The question is which share of Li replaced by Ca brings the density of states near the Fermi level of LiAg (CsCl type) to 0.665 states/eV per atom, within 0.020 states/eV per atom. Each run uses r2SCAN in the unnamed plane-wave code. Only the settings 0, 33.3, 66.7 and 100 % are available for runs.

Starting at 66.7 % gives 0.457 states/eV per atom. This is below the target. To find the direction, a second run follows at 100 %, giving 0.657 states/eV per atom. That meets the target of 0.665 states/eV per atom within tolerance. The search stops here, after two runs.